Screening crystals of three elements for a target effective hole mass

This search looks for a crystal with an effective hole mass of 0.320 mₑ, within 0.020 mₑ, among 13 crystals of three elements. Each candidate is calculated separately with GLLB-SC as implemented in GPAW. Geometries were taken from a prior relaxation with PBEsol. The minimum direct gap of each candidate is known from earlier calculations and is listed below.

| candidate | minimum direct gap (eV) |
|---|---|
| Si4GeSn (Imm2) | 0.623 |
| Si5PbC6 (Cm) | 1.897 |
| Mg2PI (R-3m) | 3.151 |
| Al3BAs4 (Amm2) | 0.832 |
| ZnAl2S4 (spinel) | 4.030 |
| SiGeO4 (C222_1) | 7.710 |
| Ca3AsN (Pm-3m) | 2.250 |
| Cd6SeS5 (Cm) | 2.184 |
| NaBiS2 (I4_1/amd) | 1.722 |
| HfPtGe (half-Heusler) | 1.734 |
| RbAu3Se2 (P-3m1) | 3.023 |
| TiCdN2 (R-3m) | 2.363 |
| AlBAs2 (P3m1) | 0.660 |

Earlier results show that for crystals of three elements the effective hole mass is mostly larger when the minimum direct gap is larger. The choice of candidates follows this trend.

TiCdN2 is calculated first. Its effective hole mass is 0.406 mₑ. The result is too high. The next candidate therefore has a smaller minimum direct gap: Ca3AsN, at 2.250 eV, which gives 0.306 mₑ. The value is within the tolerance of the target, so this is the crystal that was looked for, and two runs were needed.